Here the question is which of 14 films that contain molybdenum reaches a surface energy of 2.73 J/m² within 0.07 J/m², answered by calculating one candidate at a time with LDA in GPAW. Each candidate's mean nearest-neighbour distance has been obtained in earlier calculations. The values are summarised in the following table.

```
candidate      crystal structure    film  mean nearest-neighbour distance (Å)
MoSi2(001)                I4/mmm   3.9 Å                               2.4628
TiMoSi4(110)                F222   4.0 Å                               2.5161
NbMoAs2(100)                Imm2   8.3 Å                               2.5103
MoP(10-10)             NiAs type   8.3 Å                               2.3598
KMo3S3(0001)              P6_3/m   6.6 Å                               2.5045
Nb2W2Mo(100)                C2/m  12.9 Å                               2.6199
WMoSi4(100)                 C2/m  15.6 Å                               2.5451
MoSiGe(100)               Pmn2_1   6.7 Å                               2.4855
TiMo(010)                   Cmmm  11.5 Å                               2.6120
WMo2(010)                   Cmmm  19.8 Å                               2.6628
Nb2W3Mo2(100)               C2/m   9.9 Å                               2.6535
MoO2(001)               P4_2/mnm   4.0 Å                               1.8979
WMo(100)                    Cmmm   9.4 Å                               2.6200
NbMo(110)               I4_1/amd   4.5 Å                               2.5289
```

Earlier results for films that contain molybdenum show that those with a larger mean nearest-neighbour distance mostly have a higher surface energy. This trend guided the choice of candidates. The first candidate is MoO2(001), with a calculated surface energy of 1.92 J/m². Below target. Next is MoP(10-10), chosen for its larger mean nearest-neighbour distance (2.3598 Å), with the result 1.90 J/m². The result for MoP(10-10) moved away from the target, contrary to the rule of thumb, so the mean nearest-neighbour distance is evidently not all that counts. Since the value falls short, a candidate with a larger mean nearest-neighbour distance comes next. That is WMoSi4(100) (2.5451 Å), which gives 2.76 J/m². The search thus ends with this crystal, which meets the target within the tolerance.